Which of 8 crystals that contain calcium has a Fermi velocity of 4.5 ×10⁵ m/s, within 0.1 ×10⁵ m/s? We calculate the Fermi velocity for one candidate at a time, with AM05 in SIESTA 5.4.2. The mean atomic mass needs no new calculation. The table shows it for each candidate.

```
candidate,structure,mean atomic mass (u)
CaSi2,R-3m,32.1
CaCd,CsCl type,76.2
CaCdAu2,Heusler,136.6
CaCuO2,P4/mmm,33.9
CaMg,R-3m,32.2
CaLi2,I4/mmm,18.0
CaCd2,I4/mmm,88.3
CaGa2,R-3m,59.8
```

Earlier data on crystals that contain calcium show a trend. Those with a higher mean atomic mass mostly also have a higher Fermi velocity. We let this trend guide the search.

Candidate one is CaCdAu2. The calculation gives 9.6 ×10⁵ m/s.

The result lies above the target. The next candidate needs a lower mean atomic mass. We take CaCuO2 (33.9 u) and get 6.5 ×10⁵ m/s.

Above the target. Next comes CaSi2, with a lower mean atomic mass of 32.1 u. It gives 4.1 ×10⁵ m/s.

Below the target. Next comes CaMg, with a higher mean atomic mass of 32.2 u. It gives 4.8 ×10⁵ m/s.

The search ends here without a match. The results so far and the search rule place the wanted mean atomic mass between 32.1 u and 32.2 u. No untried candidate falls in that range. The closest result is that of CaMg, with 4.8 ×10⁵ m/s.